This entry determines, by calculations with PET-OMAD-S+D3(BJ) in UPET 0.3.1, the strain along [001] under uniaxial stress that brings the volume per atom of WMoSe2S2 (Cm) to 17.54 Å³ within 0.02 Å³. The settings open to calculation are restricted to 0, +1.2, +2.4 and +3.6 %.

A first run at +3.6 % gives 17.87 Å³. It is known that stretching a crystal usually gives it more volume. With the current value too high, the appropriate next setting is therefore +2.4 %, giving 17.77 Å³. From the last two runs, a linear estimate puts the target at about -0.4 %. At 0 %, the nearest setting to this, the result is 17.55 Å³. That result lies within the tolerance, and the search is complete.